Among 13 crystals that contain sodium, the target is a formation energy of -2.597 eV/atom to within 0.080 eV/atom. Calculations use r2SCAN+D3(BJ) in the unnamed plane-wave code and treat one candidate at a time. The candidates and their volumes per atom, as obtained in earlier calculations, are as follows.

```
candidate	structure	volume per atom (Å³)
Na6CdI8	Fm-3m	34.1
Na7LiSe4	P-43m	24.4
NaTi2HO5	Cm	11.1
Na2Li2Ta3NbO12	R3	11.2
Na2Al3AgO6	C2/m	9.7
Na2C2SN2O	Pm	16.5
NaBiS2	Cccm	23.1
Na2La2Zr3O10	I4/mmm	14.5
Na3Li5Se4	P-43m	20.6
Na6CdCl8	Fm-3m	22.8
KNa2Cl3	Immm	24.5
NaZr2HO5	Cm	12.7
NaHf2HO5	Cm	12.5
```

For crystals that contain sodium, earlier results indicate that the formation energy is mostly higher where the volume per atom is larger. The choice of candidates follows this trend.

For KNa2Cl3, the first candidate, the formation energy comes out at -2.181 eV/atom. Too high. Next is Na3Li5Se4, whose volume per atom is smaller at 20.6 Å³. Result: -1.338 eV/atom. Contrary to the rule of thumb, Na3Li5Se4 lies further from the target than the previous candidate. The volume per atom evidently does not decide the outcome alone, and the search goes on. To bring the value down, Na2Al3AgO6 is chosen for its smaller volume per atom of 9.7 Å³. It yields -2.569 eV/atom. This value matches the target of -2.597 eV/atom within the tolerance, so the search ends with this crystal.